Which share of In replaced by Al gives In4SbAsP2 (Pmm2) a lattice parameter b of 8.0420 Å, within 0.0300 Å, is the question here, and calculations with PET-MAD-S 1.6+D3(BJ) in UPET settle it. Only the settings 0, 25, 50, 75 and 100 % enter the calculations, so the answer must come from among them.

Starting at 75 %, we find 8.1543 Å. This is too high, and a single run does not show which way to go, so a second run follows at 100 %. It gives 8.0224 Å. This is within the tolerance of the target value, so the search ends. Between the runs, an interpolation places the exact value of 8.0420 Å at about 96.3 %.